PBEsol calculations in the unnamed code locate the pressure that gives WO3 (P6/mmm) a volume per atom of 14.84 Å³, within 0.02 Å³. We can run calculations only at 0, 1.5, 3 and 6 GPa.

Starting at 0 GPa, the result is 14.97 Å³. The current result is too high, and pressure lowers the volume per atom. The search therefore tries 1.5 GPa next and obtains 14.85 Å³. This lies within the tolerance around the target of 14.84 Å³, so the search stops after two runs.